## HfMoCN (Pm): density controlled by biaxial strain in the (001) plane

Calculations with PET-OMat-S, carried out in UPET 0.3.1, are used to find the biaxial strain in the (001) plane that brings the density of HfMoCN (Pm) to 10.34 g/cm³, within 0.01 g/cm³. Calculations are available only at the following settings: 0, +0.5, +1 and +1.5 %.

At 0 %, the starting point, the result is 10.46 g/cm³. So far the result is too high, and stretching a crystal usually lowers its density. The search therefore moves to +1 %, which gives 10.33 g/cm³. The search is complete after two runs, since the result lies within the tolerance.